Mean nearest-neighbour distance of W3MoS8 (Pmm2) as a function of biaxial strain in the (010) plane

For W3MoS8 (Pmm2), the biaxial strain in the (010) plane is sought at which the mean nearest-neighbour distance equals 2.3767 Å to within 0.0010 Å. Each run uses LDA in SIESTA. Calculations are available only at -3.6, -2.4, -1.2 and 0 %.

At 0 %, the first run yields 2.3923 Å. The value so far is too high. Since stretching a crystal usually moves its atoms apart, the next setting is -1.2 %, which gives 2.3855 Å. Drawing a straight line through the last two results gives about -2.8 % for the target. We use -2.4 %, the nearest available setting, and obtain 2.3792 Å. This step was in the right direction but too short. Continuing to -3.6 % gives 2.3734 Å. Between the adjacent settings -3.6 % and -2.4 % the result crosses 2.3767 Å, but neither run is within the tolerance. Of the two, -2.4 % comes closest with 2.3792 Å. Interpolating linearly, the target would be reached near -2.9 %.